**Finding the share of Nb replaced by Hf that gives Nb2C (CdI2 type) the density we want**

We want to find the share of Nb replaced by Hf at which Nb2C (CdI2 type) has a density of 12.265 g/cm³, give or take 0.200 g/cm³. To get there, we run HSE06 in the unnamed code. The runs are limited to 0, 33.3, 50, 83.3 and 100 %, with nothing in between.

We start at 50 % and get 10.446 g/cm³. That's too low, and from one run we can't tell which way to go, so we try 33.3 %. It gives 9.666 g/cm³. A straight line through the last two runs hits the target at about 89 %. The nearest setting we can use is 83.3 %, which gives 11.714 g/cm³. If you draw a straight line through the last two points, it reaches the target near 97 %. So we go to 100 %, the closest available, and get 12.330 g/cm³. At 100 % the result is 12.330 g/cm³, within range of 12.265 g/cm³. We're done after four runs.